The minimum optical phonon frequency of 15 crystals of space group Pnnm is calculated one by one with PBEsol in VASP until one comes to 95 cm⁻¹ within 5 cm⁻¹.

Earlier calculations provide the bulk modulus for all candidates, as shown here.

```
candidate  bulk modulus (GPa)
MgCl2                      37
CuSe2                      80
OsAs2                     186
RuSe2                     150
AlGaCu2O4                 175
OsP2                      230
FeS2                      174
CaI2                       18
AlS                        30
CoTe2                     102
RuP2                      208
OsS2                      194
RuSb2                     132
CoSe2                     128
RuAs2                     170
```

Among crystals of space group Pnnm, a higher bulk modulus has mostly gone with a higher minimum optical phonon frequency in earlier results. The choice of the next candidate relies on this, within crystals of space group Pnnm only. A first calculation for OsS2 yields 129 cm⁻¹. Too high: the search moves to a lower bulk modulus, choosing RuSe2 (150 GPa). The result is 126 cm⁻¹. The next candidate, CoTe2, has a lower bulk modulus of 102 GPa and gives 93 cm⁻¹. This crystal is the one sought, and the search ends after three runs.